The task is to find, among 8 crystals of space group P4/nmm, a crystal with an effective electron mass of 0.11 mₑ, within 0.01 mₑ. Candidates are calculated one after another with WC in FLEUR. The geometries entering these calculations come from an earlier relaxation with PBEsol.

The table below lists the minimum direct gap of every candidate, taken from earlier calculations.

```
candidate,minimum direct gap (eV)
CaClF,5.516
BaCuSeF,1.334
NaCuS,0.341
KLiS,3.199
RbLiS,2.954
BaAgTeF,1.558
NaLiS,3.114
KLiTe,2.483
```

In earlier results for crystals of space group P4/nmm, the minimum direct gap and the effective electron mass mostly rise together: a larger minimum direct gap goes with a larger effective electron mass. This is used to select the next candidate. We begin with KLiS, which gives 0.34 mₑ. Since the value lies above the target, BaCuSeF follows, with its smaller minimum direct gap of 1.334 eV. It yields 0.43 mₑ. This departs from the rule of thumb: BaCuSeF lies further from the target. The minimum direct gap is thus not the only factor, and the search proceeds. Since the value lies above the target, NaCuS follows, with its smaller minimum direct gap of 0.341 eV. It yields 0.11 mₑ. With this value the target of 0.11 mₑ is met within the tolerance, and this crystal is taken as the one sought.